## Volume per atom of LaPb3 (Cu3Au type) as a function of share of Pb replaced by Sn: locating a target value

The question addressed here is which share of Pb replaced by Sn gives LaPb3 (Cu3Au type) a volume per atom of 28.6 Å³, to within 0.1 Å³. Runs are carried out with PBE in CP2K. Only the settings 0, 33.3, 66.7 and 100 % are available for these runs.

Starting at 66.7 % yields 29.5 Å³.
Too high so far. A second run, needed to establish the direction, is made at 0 % and returns 31.2 Å³.
The step took the value away from the target, and so 100 %, on the other side, is tried next. It gives 28.6 Å³.
This is within tolerance of the target, so the search ends here.